We wish to determine the pressure for which H2C3S2 (P2_1/c) has a minimum direct gap of 1.33 eV, allowing a tolerance of 0.03 eV. Each trial is a calculation with HLE17, carried out in VASP 6.6.1. It should be mentioned that the crystal structures had been relaxed with r2SCAN+D3(BJ) before these values were calculated. The search is restricted to the settings at which runs can be performed, namely 0, 2, 4, 6 and 8 GPa.

We begin at 8 GPa, which yields 1.24 eV. The first run was placed at one end of the range of settings, and its result came out too low. Only settings on one side are left to try, so the search moves to 6 GPa, which gives 1.34 eV. This value is close enough to 1.33 eV, and the search is complete after two runs.